Bulk modulus of AlIr (CsCl type) as a function of pressure

For AlIr (CsCl type), we look for the pressure that gives a bulk modulus of 251.6 GPa within 2.0 GPa. The bulk modulus is calculated with PBE, using Quantum ESPRESSO. Only the following settings can be used in a run: 0, 2.5, 5 and 10 GPa.

The first run, at 0 GPa, gives 229.9 GPa.

The result of the first run, made at the edge of the range of settings, was below the target. This leaves settings on one side only. Of these, 2.5 GPa is run next, with the result 241.2 GPa.

A linear estimate from the last two runs puts the target near 4.8 GPa. We use the closest available setting, 5 GPa. It gives 252.4 GPa.

The value is close enough to the target of 251.6 GPa, so no further run is needed.